Search over biaxial strain in the (0001) plane for a target minimum optical phonon frequency of SiO2 (P3_121)

For SiO2 (P3_121), the biaxial strain in the (0001) plane is sought at which the minimum optical phonon frequency equals 125.8 cm⁻¹ to within 1.0 cm⁻¹. The runs were made in VASP 6.6.1 with PBEsol. Calculations can be carried out only at the following settings: -1.5, 0, +1.5 and +3 %.

A first run was made at 0 %, giving 121.2 cm⁻¹. This value is too low, and from a single run the direction of the correction cannot be told, so a second run was made at +3 %. It gave 100.3 cm⁻¹.

The next run was made on the other side, at -1.5 %, because the last step had gone the wrong way. It gave 125.9 cm⁻¹. The value is accepted, since it falls within the tolerance of the target. The search ends after three runs.